## Selecting from crystals that contain lanthanum a crystal with a wanted formation energy

Exercise: which of 12 crystals that contain lanthanum has a formation energy of −2.103 eV/atom, within 0.100 eV/atom? The formation energy is calculated with MACE-MPA-0 in MACE 0.3.16, one candidate at a time. Start from mean nearest-neighbour distance, known for each candidate from earlier calculations.

```
candidate  structure  mean nearest-neighbour distance (Å)
NaLaSn2O6      I-42m                               2.1628
LaSc2SbO6        R32                               2.1439
LaIr5         P6/mmm                               2.7429
La3Sb2S        P-3m1                               3.1362
LaYCu2Sb4       P4mm                               2.9232
LaBi2BrO4     P4/mmm                               2.4667
LaZnPt2     P6_3/mmc                               2.7847
LaTaTe4       Cmc2_1                               2.8263
LaYGe2O7          C2                               1.8690
La2O3         P6/mmm                               2.4565
KLaTiO4       P4/nmm                               2.1285
LaTi2O6        I-42m                               2.0181
```

Earlier results for crystals that contain lanthanum show mean nearest-neighbour distance and formation energy mostly rising together: a larger mean nearest-neighbour distance, a higher formation energy. The next candidate is chosen accordingly. Candidate 1 is LaIr5, which gives −0.285 eV/atom. Since the value is too high, KLaTiO4 follows, its mean nearest-neighbour distance being smaller at 2.1285 Å. It yields −3.154 eV/atom. A linear estimate places the target at about 2.3536 Å in mean nearest-neighbour distance. Of the remaining crystals, La2O3 (2.4565 Å) is nearest. Result: −3.361 eV/atom. The result for La2O3 moved away from the target, against the rule of thumb, so mean nearest-neighbour distance is not all that counts. The search goes on. Since the value is too low, LaBi2BrO4 follows, its mean nearest-neighbour distance being larger at 2.4667 Å. It yields −2.128 eV/atom. The search ends at LaBi2BrO4, which gives −2.128 eV/atom, after four runs.